# A screen of films with (001) faces by ionisation energy

Our aim was to find a candidate among 8 films with (001) faces with an ionisation energy within 0.1 eV of 6.0 eV. The calculations were done one crystal at a time in GPAW with r2SCAN.

From earlier calculations we already know the band gap for every candidate. These values are shown here:

```
candidate    crystal structure                     film  band gap (eV)
InI(001)                  Cmcm                   11.7 Å          2.049
MgSe(001)            rock salt                    5.4 Å          3.114
SiO2(001)                 C2/c                   10.3 Å          2.702
SiGeO4(001)               P2/c                    7.0 Å          3.596
CsI(001)                     –  12 Å, Cs at the surface          4.544
GeSn(001)                 Pmma         12.3 Å, H-capped          0.209
SnSe(001)            rock salt                   15.0 Å          0.220
PbSe(001)            rock salt                    6.2 Å          1.647
```

Previous results for films with (001) faces suggest that the band gap and the ionisation energy tend to rise together: a larger band gap mostly means a higher ionisation energy. We let this guide our choice.

We started with SnSe(001), which gives 4.0 eV.

The value is below the target, so we picked MgSe(001), which has a larger band gap (3.114 eV). Its result is 5.8 eV.

From a straight line through the last two results, the target lies at a band gap of about 3.436 eV. The nearest candidate left is SiGeO4(001), with 3.596 eV, giving 7.5 eV.

We made three runs in total and did not find the crystal we were after. From what we have seen so far, and following the rule that guided the search, its band gap should be somewhere between 3.114 eV and 3.596 eV. Unfortunately, no candidate we have not tried yet lies between those two values. The best we managed was 5.8 eV, for MgSe(001).